This entry searches for the strain along [100] under uniaxial stress at which the transverse strain of ZrHf2TiN4 (C2/m) is -0.58 %, allowing 0.06 %. MACE-MPA-0 calculations in MACE 0.3.16 supply the values. For reference, the settings that can be run are -2, -1, +1 and +2 %. Values in between cannot be computed directly.

First run: at -2 %, the value is 0.60 %.

The value so far is too high. Since a crystal that is stretched in one direction usually shrinks across it, the next run moves to -1 %, which gives 0.30 %.

From the last two runs, a linear estimate gives +1.9 %. The closest setting available is +2 %, and it gives -0.58 %.

The result is within the tolerance, so no further runs are needed. The search took three runs in total.